Of 9 crystals of space group Pm, one was sought with a mean nearest-neighbour distance of 1.94 Å, within 0.03 Å. The mean nearest-neighbour distance was calculated candidate by candidate, using PBEsol in GPAW. The mean atomic mass of each candidate was already known:

```json
[
  {"candidate": "ZrPtSiGe", "mean atomic mass (u)": 96.8},
  {"candidate": "Ta3Ru3P2", "mean atomic mass (u)": 113.5},
  {"candidate": "SiGe2SnO8", "mean atomic mass (u)": 35.0},
  {"candidate": "Ta2NbAsC2", "mean atomic mass (u)": 92.3},
  {"candidate": "MgZn2CdTe4", "mean atomic mass (u)": 97.2},
  {"candidate": "Cu3AgAs4S4", "mean atomic mass (u)": 60.5},
  {"candidate": "Ni3PtGe4", "mean atomic mass (u)": 82.7},
  {"candidate": "GeSnPb2Se2S2", "mean atomic mass (u)": 103.5},
  {"candidate": "Al2GaInSb2As2", "mean atomic mass (u)": 79.0}
]
```

Among crystals of space group Pm, a higher mean atomic mass had mostly gone with a larger mean nearest-neighbour distance in earlier results. The search was steered by this.

Run 1 was on Al2GaInSb2As2. The mean nearest-neighbour distance came to 2.53 Å.

To bring the value down toward the target, a lower mean atomic mass was tried: SiGe2SnO8, at 35.0 u, which gave 1.87 Å.

To bring the value up toward the target, a higher mean atomic mass was tried: Cu3AgAs4S4, at 60.5 u, which gave 2.28 Å.

The search ended without a match. The results so far and the rule guiding the search indicated that the wanted crystal should have a mean atomic mass between 35.0 u and 60.5 u, but none of the untried candidates fell in that range. The closest result was that of SiGe2SnO8, at 1.87 Å.